# On locating a prescribed formation energy among crystals that contain vanadium

It is asked which of 12 crystals that contain vanadium has a formation energy of -0.40 eV/atom, within 0.04 eV/atom. The formation energy is calculated with PBE+D3(BJ) in VASP for one candidate at a time.

Earlier calculations provide the mean nearest-neighbour distance for every candidate. These values are collected in the following table.

| candidate | structure | mean nearest-neighbour distance (Å) |
|---|---|---|
| VCl3 | R-3 | 2.37 |
| NbVTe4 | P-6m2 | 2.74 |
| VWTe2Se2 | P3m1 | 2.57 |
| VW3S8 | Pmm2 | 2.38 |
| VInP2Cl2 | Amm2 | 2.41 |
| TaVMo2O11 | R3m | 1.78 |
| VMo3Se2S6 | Pm | 2.39 |
| VW3Se7S | P3m1 | 2.50 |
| VPt2Te6 | C2/m | 2.70 |
| VWTe2S2 | P-6m2 | 2.55 |
| Ta3VSe8 | P3m1 | 2.57 |
| NbVW2S8 | Pmm2 | 2.39 |

The choice is guided by a trend seen in earlier results for crystals that contain vanadium: among them, a larger mean nearest-neighbour distance mostly goes with a higher formation energy.

For the first candidate, TaVMo2O11, the calculation gives -2.21 eV/atom. A crystal with a larger mean nearest-neighbour distance is needed because the last value is too low. The choice falls on VWTe2Se2 (mean nearest-neighbour distance 2.57 Å), which gives -0.39 eV/atom. The target of -0.40 eV/atom is met within the tolerance, and the search among the crystals ends here.